The aim is to find the biaxial strain in the (0001) plane at which ScGe2SbTe5 (P3m1) has an in-plane stress of -1.998 GPa, within 0.200 GPa. Method: rev-vdW-DF2 in VASP. The available settings are -2.4, -1.2, +1.2 and +2.4 %, and no others can be run.

Starting at +2.4 % gives 1.788 GPa. The value so far is too high. Since more stretching needs more tensile stress, the next setting is +1.2 %. It gives 0.931 GPa. The last two results, joined by a straight line, hit the target at about -2.9 %. A run at -2.4 %, the nearest setting, gives -2.137 GPa. The result lies within the tolerance, so no further run is needed.